Aim: to find the biaxial strain in the (001) plane at which the maximum atomic spin moment of FeCoB (Ima2) reaches 1.92 μB, within 0.01 μB. Method: PBEsol calculations in VASP. No setting other than -1.6, -0.8, 0, +0.8 and +1.6 % can be used in the runs.

First setting: +0.8 %. Result: 1.97 μB.

This is too high. As the direction is not yet known, a second run is made at −0.8 %, giving 1.92 μB. The result agrees with the target of 1.92 μB to within the tolerance, so the search is complete after two runs.